Using PBEsol in Quantum ESPRESSO, we determined the share of Ge replaced by Si required for the shear modulus of Ge (diamond) to equal 57.74 GPa within 0.70 GPa. Runs are available at 0, 12.5, 50, 87.5 and 100 % and at no other settings.

The first calculation, at 100 %, gave 61.60 GPa.

An extreme setting was used for the first run, and its value exceeded the target. The remaining candidates therefore all lay to one side of it. Moving to 87.5 % gave 60.32 GPa.

From a linear estimate through the last two runs, the target should be reached at roughly 62 %. At 50 %, the closest accessible setting, the value was 57.37 GPa.

With this value inside the tolerance, the search was concluded.